Question: at which share of Zr replaced by Hf does the maximum zone-centre vibration frequency of ZrPb2 (P2_1/m) reach 158.74 cm⁻¹, within 0.50 cm⁻¹? Answered by calculations with PBEsol in the unnamed plane-wave code. The admissible settings are 0, 25, 50, 75 and 100 %, and no others.

At 100 %, the first run gives 138.13 cm⁻¹. The starting setting was at one end of the range, and it fell short. Hence only settings on the opposite side are left, and 50 % is tried next, giving 157.36 cm⁻¹. Continuing in the same direction, to 25 %: 158.78 cm⁻¹. That meets the target of 158.74 cm⁻¹ within the tolerance, so no further run is needed. Interpolation between the runs places exactly 158.74 cm⁻¹ at about 25.7 %.

All runs described above are listed below in the order in which they were made.

| share replaced (%) | max. vibration at Γ (cm⁻¹) |
|---|---|
| 100 | 138.13 |
| 50 | 157.36 |
| 25 | 158.78 |